For Fe3NiB4 (Pm), the biaxial strain in the (010) plane that gives a maximum atomic spin moment of 1.12 μB, within 0.01 μB, is sought with PBE calculations in VASP. Runs can be made at 0, +0.8, +1.6 and +2.4 % and at no other settings.

The first run, at 0 %, gives 0.99 μB. The first run used the extreme setting and gave a value that is too low, so only settings on one side remain. The next is +1.6 %, which gives 1.08 μB.

A linear estimate from the last two runs puts the target near +2.31 %. The closest setting, +2.4 %, yields 1.12 μB. That meets the target of 1.12 μB within tolerance. The search stops here, after three runs.